The task is to find the pressure at which H4CN2O (P-42_1m) has a density of 1.629 g/cm³, to within 0.010 g/cm³. The calculations use HSE06+D3 in VASP. Only the settings 0, 2, 4 and 6 GPa are available for runs.

A first run at 0 GPa returns 1.405 g/cm³. The value so far is too low. Since pressure raises the density, the next run uses 2 GPa. It gives 1.533 g/cm³. The linear estimate from the last two runs is about 3.5 GPa. We use the closest setting, 4 GPa, and get 1.623 g/cm³. The deviation from the target of 1.629 g/cm³ is within the tolerance, so no further runs are needed.

All runs from this section are collected in the following table in the order they were carried out.

```
pressure (GPa)  density (g/cm³)
0                         1.405
2                         1.533
4                         1.623
```